Finding the biaxial strain in the (0001) plane that gives Cu2Pt (P-3m1) the wanted volume per atom

This part looks for the biaxial strain in the (0001) plane that gives Cu2Pt (P-3m1) a volume per atom of 13.48 Å³, within 0.01 Å³. All runs use PBE in SIESTA. We can only run the calculation at 0, +0.5, +1 and +1.5 %.

To begin with, we calculate at 0 % and get 13.40 Å³. The value so far is too low. Since stretching a crystal usually gives it more volume, the next setting to try is +1 %, which gave 13.57 Å³. The linear estimate from the last two runs is about +0.47 %. The nearest setting we can use is +0.5 %, and it gives 13.49 Å³. With that, the result is within the tolerance and the search is done.

For reference, here are all the runs described above, in the order we made them.

| strain (%) | volume per atom (Å³) |
|---|---|
| 0 | 13.40 |
| 1 | 13.57 |
| 0.5 | 13.49 |